Searching crystals that contain bismuth for a wanted effective hole mass

Goal: an effective hole mass of 0.353 mₑ, within 0.050 mₑ, among 15 crystals that contain bismuth. The effective hole mass comes from r2SCAN+rVV10 calculations in VASP, one candidate at a time.

Earlier calculations already give the minimum direct gap for every candidate. These values are collected in the following table.

| candidate | minimum direct gap (eV) |
|---|---|
| GeBiSb3Se7 (P3m1) | 0.314 |
| ScGeBi3Te7 (P3m1) | 1.051 |
| NbSn2BiO6 (R3) | 2.573 |
| BiSBr (Pnma) | 2.331 |
| GeBi2Sb2Te7 (P3m1) | 0.571 |
| GeBi2Se4 (R3m) | 0.399 |
| BiClO (P4/nmm) | 3.378 |
| ScGeBi3S7 (P3m1) | 1.159 |
| AgBiP2Se6 (R-3) | 1.674 |
| NbFeBi (half-Heusler) | 1.538 |
| ScGeBi3Se7 (P3m1) | 0.919 |
| BiSbSe3 (R3m) | 0.356 |
| ScGeBiTe4 (R3m) | 0.931 |
| Ge2Bi2Te5 (P-3m1) | 0.791 |
| GeBi3SbSe7 (P3m1) | 0.502 |

The choice is guided by earlier results for crystals that contain bismuth. In these, crystals with a larger minimum direct gap mostly also have a larger effective hole mass. GeBi2Sb2Te7 is calculated first and gives 0.140 mₑ. The result is below the target. I turn to a crystal with a larger minimum direct gap, ScGeBiTe4 (0.931 eV), which gives 0.334 mₑ. The search is complete after two runs, since this crystal is the one that was looked for.